At which biaxial strain in the (010) plane does the mean nearest-neighbour distance of W3MoS8 (Imm2) come to 2.3962 Å, within 0.0010 Å? This is found out here by a series of calculations with PBE+D3(BJ), carried out in VASP. The choice of settings is limited, since a run can be set up only at -3, -2, -1 and 0 %.

A value of 2.4044 Å is found in the first run, which is made at 0 %.

A value that is too high has been obtained. As stretching a crystal usually moves its atoms apart, the next run is made at -2 %. This run yields 2.3925 Å.

By a linear estimate through the last two points, about -1.4 % would be needed. The run is therefore made at -1 %, the nearest available setting, and gives 2.3984 Å.

For the target of 2.3962 Å, the two neighbouring settings -2 % and -1 % bracket the value, but each misses it by more than the tolerance. The closest result is therefore taken: 2.3984 Å, obtained with -1 %. A linear estimate places the target at about -1.4 %.